The question is which of 8 crystals of space group R-3m that contain carbon has a density of states near the Fermi level of 0.43 states/eV per atom, within 0.01 states/eV per atom. The density of states near the Fermi level is calculated one candidate at a time with RPBE in VASP. Structural relaxation was done separately, using PBEsol.

The table below lists the mean atomic mass of each candidate, which is already known.

```json
[
  {"candidate": "ScTiC2", "mean atomic mass (u)": 29},
  {"candidate": "Ti5CN4", "mean atomic mass (u)": 31},
  {"candidate": "Ti2CN", "mean atomic mass (u)": 30},
  {"candidate": "HfTaC2", "mean atomic mass (u)": 96},
  {"candidate": "Ta2NbW2C5", "mean atomic mass (u)": 88},
  {"candidate": "TiWC2", "mean atomic mass (u)": 64},
  {"candidate": "ZrTaC2", "mean atomic mass (u)": 74},
  {"candidate": "TiTaC2", "mean atomic mass (u)": 63}
]
```

For crystals of space group R-3m that contain carbon, earlier results link the mean atomic mass and the density of states near the Fermi level. Where the mean atomic mass is higher, the density of states near the Fermi level is mostly lower. This guides the selection. Candidate one is HfTaC2. Its calculated density of states near the Fermi level is 0.28 states/eV per atom. This is too low. A crystal with a lower mean atomic mass is next: ScTiC2, with 29 u. It gives 0.43 states/eV per atom. This matches the target of 0.43 states/eV per atom within the tolerance. It is the crystal that was sought.